### Locating the biaxial strain in the (110) plane that yields the required minimum optical phonon frequency in BeO (P4_2/mnm)

To find the biaxial strain in the (110) plane giving BeO (P4_2/mnm) a minimum optical phonon frequency of 193.74 cm⁻¹ (tolerance 0.70 cm⁻¹), a series of r2SCAN calculations was carried out in the unnamed code. Calculations are available only at 0, +1.5, +3 and +4.5 %.

The first run, at 0 %, gives 188.87 cm⁻¹. A value below the target from the first run, taken at an end of the range, leaves only one direction open. Next in that direction is +3 %, with a result of 198.40 cm⁻¹. A straight line through the last two runs reaches the target at about +1.5 %. The nearest available setting is +1.5 %, which gives 193.90 cm⁻¹. This lies within the tolerance, so the search ends here.